Which biaxial strain in the (0001) plane gives the wanted volume per atom for WS2 (R3m)

To find the biaxial strain in the (0001) plane that gives WS2 (R3m) a volume per atom of 16.80 Å³ (within 0.03 Å³), I ran VASP 6.6.1 with PBE+D3(BJ) at several settings. Keep in mind that the settings are limited to -2.25, -1.5, -0.75 and 0 %.

At 0 %, the result was 17.36 Å³. The value so far is too high. We know that stretching a crystal usually gives it more volume. So I tried -0.75 % next. It gives 17.17 Å³. A straight line through the last two runs reaches the target at about -2.21 %. The nearest available setting is -2.25 %. It gave 16.78 Å³. This lies within the tolerance of the target. The search took three runs.